### Which of the crystals of space group P4/mmm has the wanted elastic constant C12

Search over 12 crystals of space group P4/mmm. Target elastic constant C12: 116.99 GPa within 4.00 GPa. Each candidate is a separate MACE-MPA-0+D3(BJ) calculation in MACE.

The mean nearest-neighbour distance of each candidate is known from earlier calculations. The table below lists them.

```
candidate	mean nearest-neighbour distance (Å)
TiPbSeO2	2.27
BaZrAl2O6	2.01
SrCaPCl	2.87
LaLuAl2O6	2.00
CaHfAl2O6	1.97
SrZrAl2O6	1.98
BaSr2Hf3O9	2.23
Ba2HfTiO6	2.19
CaZrAl2O6	1.97
K2ZnH2Br2	2.46
NaLaZr2O6	2.23
CsSnBr2Cl	3.07
```

The search relies on earlier results for crystals of space group P4/mmm. In these, the elastic constant C12 is mostly lower where the mean nearest-neighbour distance is larger.

The first candidate is CaHfAl2O6. Its elastic constant C12 comes out as 129.27 GPa. The result is above the target. BaZrAl2O6 has a larger mean nearest-neighbour distance (2.01 Å) and is tried next. It gives 154.66 GPa. The result for BaZrAl2O6 moved away from the target, against the rule of thumb. The mean nearest-neighbour distance is not all that counts. The search goes on. As the result is too high, TiPbSeO2 was taken next because of its larger mean nearest-neighbour distance, 2.27 Å, and it gives 118.40 GPa. This is the crystal the search was for. The search ends.